The aim was a formation energy of -0.252 eV/atom for PdSe (P4_2/m), to within 0.004 eV/atom, by adjusting the share of Pd replaced by Pt. The calculations used PBEsol in CP2K. No settings other than 0, 37.5, 62.5, 87.5 and 100 % can be used for the runs.

At 37.5 %, the calculation gives -0.226 eV/atom. The value is above the target. Since one point does not indicate the direction, I tried 62.5 % next, which gave -0.209 eV/atom. Reversing the direction, the calculation at 0 % yielded -0.252 eV/atom. This meets the target within the tolerance. The search is complete after three runs.